### On the thickness of a film with (010) faces required for a prescribed work function of Hg (bcc)

At which thickness of a film with (010) faces does the work function of Hg (bcc) come to 4.14 eV, within 0.01 eV? This is determined from PBE calculations carried out in VASP 6.6.1. Only the settings 8.5, 11.3, 14.1 and 16.9 Å are accessible to the calculations.

The initial run is made at 11.3 Å and yields 4.10 eV. The value falls short of the target. Since one run does not indicate the direction of change, a second calculation is made at 16.9 Å. It gives 4.21 eV. With the target between the values obtained at 11.3 Å and 16.9 Å, the next calculation is made at 14.1 Å, yielding 4.14 eV. The target, 4.14 eV, is thus reached within the tolerance after three runs.